AlGa3B4P4N4 (P-6m2): setting the mean nearest-neighbour distance through the choice of biaxial strain in the (0001) plane

The aim was a mean nearest-neighbour distance of 1.8662 Å for AlGa3B4P4N4 (P-6m2), to within 0.0030 Å, by adjusting the biaxial strain in the (0001) plane. The calculations used PET-OMat-S+D3(BJ) in UPET 0.3.1. Please keep in mind that only 0, +1, +2 and +3 % can be computed. Intermediate settings are not accessible.

At 0 %, the calculation gives 1.8317 Å. Because stretching a crystal usually moves its atoms apart, and the current value is too low, the appropriate next step is +1 %. The run there gives 1.8496 Å. Drawing a straight line through the two most recent points puts the target near +1.9 %, so the next run is at +2 %, the closest setting available, and it yields 1.8677 Å. That is close enough to the target of 1.8662 Å, and the search concludes after three runs.